A search among crystals of four elements for a chosen band gap

Among 8 crystals of four elements, one was sought whose band gap came to 2.762 eV, to within 0.090 eV. The candidates were calculated one by one with G0W0@PBE, using VASP. The atomic positions and cells had been relaxed with PBEsol before the present calculations were made. The mean atomic mass of each candidate was already known and is listed in the following table.

\begin{tabular}{lr}
\hline
candidate & mean atomic mass (u) \\
\hline
Rb2MgZnH6 (Fm-3m) & 27 \\
K4HgAsP (R3m) & 66 \\
MgAlSe2I (P2/m) & 67 \\
ScAl2GaN4 (Pm) & 28 \\
Hf2NiPtSn2 (R3m) & 141 \\
Sr2BBrN2 (R-3m) & 49 \\
Al3InAs2P2 (P-4m2) & 51 \\
Al2GaInS6 (Pm) & 43 \\
\hline
\end{tabular}

In choosing among the candidates, use was made of earlier results for crystals of four elements: those with a higher mean atomic mass had mostly shown a smaller band gap.

Starting with ScAl2GaN4, the calculation gave 4.429 eV. Too high a value led to MgAlSe2I, whose mean atomic mass of 67 u was higher. The calculation gave 2.153 eV. A straight line through the last two results put the target at a mean atomic mass of about 57 u. Of the candidates left, Al3InAs2P2 came nearest, at 51 u, and it gave 1.874 eV. The result for Al3InAs2P2 moved away from the target, against the rule of thumb, so the mean atomic mass was not all that counted. The search went on. As the value was below the target, Al2GaInS6 was calculated next, having a lower mean atomic mass, 43 u. It gave 2.756 eV. With this, the crystal in question had been found, and the search concluded.